## Selection of crystals that contain boron with a given band gap

This section looks for a band gap of 0.86 eV, to within 0.10 eV, among 13 crystals that contain boron. The band gap of each candidate is computed separately with LDA in SIESTA 5.4.2. The structures used here had been relaxed with rev-vdW-DF2 in a previous step.

The mean atomic mass of each candidate is already known and is listed below.

```
candidate  structure  mean atomic mass (u)
AlB5As6           Pm                 44.21
GaB5As3N3      P-6m2                 32.55
GaInBN3         P3m1                 39.56
InB7N8          Amm2                 18.91
BSbP2           P3m1                 48.63
BN         rock salt                 12.41
InB2N3          C2/m                 29.74
GaB5Sb3N3      P-6m2                 44.26
ScBN2          P-3m1                 20.95
BN              Fmm2                 12.41
InBN2          P-6m2                 38.41
BN               R3m                 12.41
InB2N3          R-3c                 29.74
```

The choice is guided by earlier results for crystals that contain boron, in which a higher mean atomic mass mostly coincides with a smaller band gap. Starting with GaB5As3N3, the result is 0.33 eV. Being below the target, this calls for a lower mean atomic mass. InB2N3 (C2/m), at 29.74 u, gives 0.00 eV. The result for InB2N3 (C2/m) moved away from the target, against the rule of thumb, so the mean atomic mass is not all that counts. The search continues. Being below the target, this calls for a lower mean atomic mass. InB7N8, at 18.91 u, gives 0.92 eV. With a result inside the tolerance, this is the crystal sought, found after three runs.